This section looks for the pressure at which the lattice parameter c of HfB2 (P6/mmm) comes to 3.4200 Å (to within 0.0020 Å). The calculations use PBEsol in the unnamed plane-wave code. A run may be requested at 0, 2.5, 5, 7.5 and 10 GPa, but not at any other setting.

The search starts at 0 GPa. The result there is 3.4453 Å. As things stand the result is too high. We know that pressure usually shortens the lattice parameters, and this points towards 2.5 GPa. That setting gives 3.4326 Å.

The last two points, joined by a straight line, reach the target at about 5.0 GPa. The closest available setting, 5 GPa, gives 3.4205 Å. Since this is close enough to 3.4200 Å, the search ends at this point.